A crystal with a chosen band gap from among crystals that contain magnesium

We search 16 crystals that contain magnesium for one with a band gap of 3.7 eV (to within 0.2 eV), calculating candidates one by one with PBE0@PBE in GPAW. The crystal structures were relaxed beforehand with PBE.

We list the known mean atomic mass for each candidate here.

| candidate | mean atomic mass (u) |
|---|---|
| CaMg2Bi2 (P-3m1) | 101.33 |
| MgCd3Se4 (P3m1) | 84.68 |
| MgCd2Se2S (Imm2) | 73.19 |
| CaMgSi2O6 (C2/c) | 21.65 |
| MgCdTe2 (P3m1) | 97.98 |
| Mg2HgS3 (P6_3mc) | 57.56 |
| Mg3SnPb2Se3S3 (Cm) | 78.26 |
| MgHg3S4 (Amm2) | 94.29 |
| Mg2Al2O5 (P-1) | 20.29 |
| MgCdTe2 (R3m) | 97.98 |
| MgZn3O4 (Pm) | 35.56 |
| Mg4SiSnO8 (F-43m) | 26.57 |
| Mg3N2O8 (P2_1/c) | 17.61 |
| Mg2PBr (R3m) | 39.87 |
| CaMgF4 (Pmn2_1) | 23.40 |
| MgZnSeS (R3m) | 50.18 |

Among crystals that contain magnesium, a higher mean atomic mass has mostly gone with a smaller band gap in earlier results. We use this to pick candidates.

The first result, for MgCd3Se4, is 2.4 eV. Since the value falls short, we try MgCd2Se2S, whose mean atomic mass is lower at 73.19 u. It gives 2.7 eV. Drawing a straight line through the latest two results gives a mean atomic mass of about 34.89 u. We calculate MgZn3O4 (35.56 u) and obtain 3.7 eV. The search ends here, since this crystal is the one that matches 3.7 eV.